Screening crystals that contain selenium for a given maximum zone-centre phonon frequency without LO shift

The question is which of 10 crystals that contain selenium has a maximum zone-centre phonon frequency without LO shift within 6 cm⁻¹ of 248 cm⁻¹. PET-MAD-S 1.6 calculations in UPET 0.3.1 are done for one candidate at a time. For all candidates the mean atomic mass is known in advance. The values are:

\begin{tabular}{lr}
\hline
candidate & mean atomic mass (u) \\
\hline
AlGaSe3 (C2/m) & 67 \\
ScAgSe2 (I-42d) & 78 \\
Cd4SeS3 (Pmm2) & 78 \\
Ba2CdSe2F2 (P-4m2) & 83 \\
NaMoSe3 (cubic perovskite) & 71 \\
ZrSnSe4 (P-4m2) & 88 \\
Pb5Te4Se (C2/m) & 163 \\
Lu2GaInSe6 (P-3m1) & 101 \\
Hg3TeSeS (P3m1) & 140 \\
Mg4Te2SeS (Cm) & 58 \\
\hline
\end{tabular}

The choice was guided by earlier results for crystals that contain selenium, in which a higher mean atomic mass mostly comes with a lower maximum zone-centre phonon frequency without LO shift. The first calculation is for Lu2GaInSe6 and gives 258 cm⁻¹. The value exceeds the target. Next is Hg3TeSeS, whose mean atomic mass is higher, at 140 u. The result is 245 cm⁻¹. The search ends here, as this crystal fits the target. In total, two runs were made.